**Which of the crystals that contain indium has the wanted band gap**

The aim is to identify, among 11 crystals that contain indium, a crystal with a band gap of 1.6 eV within 0.1 eV, calculating the band gap of one candidate after another with HSE06@PBE in GPAW. Atomic positions and cells were taken from a prior relaxation with r2SCAN. The following table lists the candidates with the mean atomic mass of each, taken as known.

| candidate | structure | mean atomic mass (u) |
|---|---|---|
| AlInAs2 | P-4m2 | 72.91 |
| InTlTe2 | I4/mcm | 143.60 |
| AlInO3 | P6_3/mmc | 37.96 |
| InAgS2 | P-4m2 | 71.70 |
| Ga2InBN4 | P3m1 | 40.14 |
| In3AsP2 | Pmm2 | 80.22 |
| Al2Ga3InAs6 | Pm | 68.96 |
| Y2AlInO6 | R3 | 41.56 |
| In2BrCl | Amm2 | 86.25 |
| LiInO2 | I4_1/amd | 38.44 |
| In2O3 | Pnma | 55.53 |

Within crystals that contain indium, previous results suggest that a higher mean atomic mass usually comes with a smaller band gap, so the mean atomic mass serves as a guide.

The search opens with LiInO2, for which the result is 3.3 eV. Since the result lies above the target, the next candidate should have a higher mean atomic mass. The crystal AlInAs2, with 72.91 u, gives 1.3 eV. A linear estimate through the previous two points places the target at a mean atomic mass near 67.74 u. Of the untried candidates, Al2Ga3InAs6 with 68.96 u lies closest and comes out at 1.4 eV. To bring the result up, a crystal with a lower mean atomic mass is needed, and In2O3, with a mean atomic mass of 55.53 u, gives 1.5 eV. This meets the target of 1.6 eV within the tolerance, so this crystal is the match, after four runs.